**A target gap between filled and empty levels for BN (P-6m2): search over the share of N replaced by C**

For BN (P-6m2), a gap between filled and empty levels of 4.893 eV is wanted, within 0.200 eV. The share of N replaced by C that gives it is found from r2SCAN+rVV10 calculations in VASP 6.6.1. No settings other than 0, 3.12, 5.56 and 12.5 % can be used for the runs.

The first run is made at 12.5 %. It gives 0.772 eV. Too low a value was returned by the first run. That run had been made at an extreme setting. For this reason the remaining candidates all lie on one side, and 5.56 % is taken next. The result is 1.051 eV. The last step went the right way, but not far enough. So 3.12 % is tried, further on. It gives 1.151 eV. The last change helped, but not enough. So the search goes further, to 0 %. There, 4.897 eV is found. This meets the target: 4.897 eV at 0 %. The total is four runs.